The goal is to find the strain along [100] under uniaxial stress at which the mean nearest-neighbour distance of YScAl2N4 (Pmm2) comes to 2.0596 Å, give or take 0.0030 Å. The tool for this is PET-OMAD-S, run in UPET. The calculations could be run only at -4.5, -3, -1.5 and 0 %.

The search begins at 0 %, which gives 2.0974 Å. So far the value is too high. Physics tells us that stretching a crystal usually moves its atoms apart. That points the search toward −3 %. The run there gives 2.0664 Å.

The value moved toward the target but did not reach it. The next run, at −4.5 %, goes further. It gives 2.0516 Å. The search ends without a match. Settings −4.5 % and −3 % are neighbours, and the target of 2.0596 Å lies between their results. Neither result is within the tolerance, though. The closer of the two is −3 %, at 2.0664 Å. A straight line between them would reach the target at about −3.7 %.